Using VASP with rSCAN, we calculate the formation energy of 10 crystals that contain aluminium one by one until one comes to -1.143 eV/atom, within 0.020 eV/atom. The table below lists the mean atomic mass of each candidate, which is already known:

| candidate | structure | mean atomic mass (u) |
|---|---|---|
| Al4AsP3 | Pm-3m | 34 |
| Al3Pb | Cu3Au type | 72 |
| AlGaPN | Pmm2 | 35 |
| AlGaInSb3 | P3m1 | 96 |
| AlGaBiN | Pmm2 | 80 |
| AlBN2 | P3m1 | 16 |
| AlInP2 | P3m1 | 51 |
| Al4Ni3Os | Im-3m | 59 |
| AlGaCu2Se4 | I-4 | 67 |
| AlGaInAs3 | P3m1 | 73 |

The choice is guided by earlier results for crystals that contain aluminium: where the mean atomic mass is higher, the formation energy is mostly higher as well. The first candidate is AlGaInSb3, and its formation energy comes out as -0.231 eV/atom. To bring the value down, the next candidate has a lower mean atomic mass. This is AlGaPN at 35 u, giving -0.638 eV/atom. Too high. The next choice is AlBN2, whose mean atomic mass of 16 u is lower, and its result is -1.156 eV/atom. That meets the target of -1.143 eV/atom within the tolerance. The search ends here, after three runs.